The aim is to find the pressure at which the mean nearest-neighbour distance of Ge2SnSe3 (C2/m) reaches 2.8423 Å, within 0.0030 Å. This is determined by calculations with PBE in CP2K. Calculations are available only at the following settings: 0, 1.5, 3 and 6 GPa.

At 0 GPa, the first run yields 2.8478 Å. It is known that pressure usually brings the atoms closer together. As the value was too high, the search moved to 3 GPa, and the result was 2.8127 Å. Between 0 GPa and 3 GPa, where the target lies, the next run is made at 1.5 GPa. It gives 2.8327 Å. The target of 2.8423 Å falls between the results for 0 GPa and 1.5 GPa, which are neighbouring settings. Both results miss it by more than the tolerance. The nearest is 0 GPa, which gives 2.8478 Å. On a straight line between the two, the target corresponds to roughly 0.5 GPa.